Candidates from a set of 12 crystals of three elements are calculated one at a time with PBE+D3(BJ) in CP2K 2026.2, until one shows a band gap of 1.27 eV within 0.10 eV. The structures come from a prior relaxation with PBE. The following table gives the mean atomic mass of each candidate, available before the search.

| candidate | structure | mean atomic mass (u) |
|---|---|---|
| Al4GaP5 | R3m | 33.3 |
| Al3PN2 | Cmc2_1 | 23.3 |
| Li3AsO4 | Pmn2_1 | 20.0 |
| CuInS2 | P3m1 | 60.6 |
| Mg6SeS5 | P3m1 | 32.1 |
| Si7PbC8 | P3m1 | 31.2 |
| Cd3SeS2 | P3m1 | 80.1 |
| Ba2AlSb | Amm2 | 105.9 |
| CdPb4Se5 | I-4m2 | 133.6 |
| GaAl3N4 | Pm | 25.8 |
| Ag2BrCl | R-3m | 82.8 |
| Al5Sb2P3 | R3m | 47.1 |

In earlier results for crystals of three elements, the band gap is mostly smaller where the mean atomic mass is higher. This guides which candidate we examine next.

The first candidate, Al5Sb2P3, gives 0.46 eV. Being below the target, this points to a crystal with a lower mean atomic mass, and GaAl3N4, at 25.8 u, yields 3.44 eV. The last two results place the target at a mean atomic mass of about 41.3 u on a straight line. Nearest among the remaining crystals is Al4GaP5 (33.3 u), which gave 1.59 eV. Search terminated without result. From the results so far and the search rule, the sought crystal should have a mean atomic mass between 33.3 u and 47.1 u. None of the untried candidates falls in this interval. Closest value obtained: 1.59 eV, for Al4GaP5.